**Finding the biaxial strain in the (001) plane that gives La2AlNiO6 (P4/mmm) a target mean nearest-neighbour distance**

At which biaxial strain in the (001) plane does the mean nearest-neighbour distance of La2AlNiO6 (P4/mmm) reach 2.0656 Å, within 0.0007 Å? We answer this with SevenNet-0 calculations in SevenNet 0.13.0. We can only run the calculation at the following settings: -1, -0.5, 0, +0.5 and +1 %.

We begin with 0 %, which gives 2.0603 Å.

The value so far is too low. Since stretching a crystal usually moves its atoms apart, the next run uses +1 %, which gives 2.0655 Å.

This is close enough to 2.0656 Å, so the search is complete after two runs.